Which of the 8 crystals that contain hafnium has an effective hole mass within 0.060 mₑ of 0.680 mₑ? I calculated the candidates in turn with PBE, using GPAW 26.7.0.

Earlier calculations provide the band gap for every candidate, as shown in the following table.

```
candidate	band gap (eV)
BaCaHf2O6 (P4mm)	3.450
Hf2SiGeO8 (R3m)	4.478
NaLaHf2S6 (Amm2)	0.880
HfTiSi2N4O2 (P1)	2.485
ZrHf3S8 (P-4m2)	0.758
HfGeSn2N4 (Cm)	1.318
HfCdSi2O7 (C2)	3.637
HfGe2N4 (spinel)	2.289
```

Earlier results for crystals that contain hafnium show that those with a larger band gap mostly also have a larger effective hole mass, and this is used to guide the choice of candidates.

Starting with HfTiSi2N4O2, the result is 1.371 mₑ.

That is too high, so the next candidate should have a smaller band gap: HfGeSn2N4, at 1.318 eV. It gave 0.584 mₑ.

Too low, so HfGe2N4 was next, as its band gap of 2.289 eV is larger. The result was 0.884 mₑ.

I have to report that the search did not turn up the crystal. From the data collected so far, and following the selection rule, its band gap ought to lie between 1.318 eV and 2.289 eV. No candidate that has not yet been tried sits in that window. For reference, the closest result was 0.584 mₑ for HfGeSn2N4.